## BaZnAsF (P4/nmm): strain along [100] under uniaxial stress needed for a given mean nearest-neighbour distance

Target: a mean nearest-neighbour distance of 2.5982 Å (within 0.0010 Å) for BaZnAsF (P4/nmm). The strain along [100] under uniaxial stress is varied and each setting is calculated with r2SCAN in the unnamed code. The entries for this crystal cover -2.4, -1.6, -0.8 and 0 % and no other settings.

A first calculation at 0 % yields 2.6066 Å. The value so far is too high. Since stretching a crystal usually moves its atoms apart, the next run uses -0.8 %, which gives 2.5981 Å. This is within the tolerance of the target, and the search ends after two runs.